The task is to find the strain along [11-20] under uniaxial stress at which ScGa3O6 (R3) has a minimum direct gap of 3.138 eV. A deviation of 0.007 eV is allowed. Each run is a calculation with PBE, done in CP2K. A calculation is possible at 0, +0.75, +1.5 and +2.25 %, but at no other setting.

The first setting is 0 %. The value there is 3.181 eV.

Step 2. The value from the first run is too high. That run used an end setting, so all remaining settings lie on one side of it. We take +0.75 % next. The result is 3.142 eV. The target of 3.138 eV is reached within the tolerance. The search ends after two runs.